Determination of the biaxial strain in the (001) plane yielding a specified density for Zr3N2O3 (Cmc2_1)

A density of 5.116 g/cm³, within 0.007 g/cm³, was sought for Zr3N2O3 (Cmc2_1) by varying the biaxial strain in the (001) plane. All runs were performed with PBE in VASP. Calculations can be performed only at the following settings: -2.25, -1.5, -0.75 and 0 %.

The search was begun at 0 %, where 4.982 g/cm³ was obtained.
Because stretching a crystal usually lowers its density, a value that is too low indicates on which side the next setting should lie. Accordingly, −0.75 % was tried, with a result of 5.028 g/cm³.
According to a straight line through the two latest results, the target lies at about −2.18 %. At −2.25 %, the nearest possible setting, 5.119 g/cm³ was obtained.
With this, the target was reached to within the tolerance after three runs in total.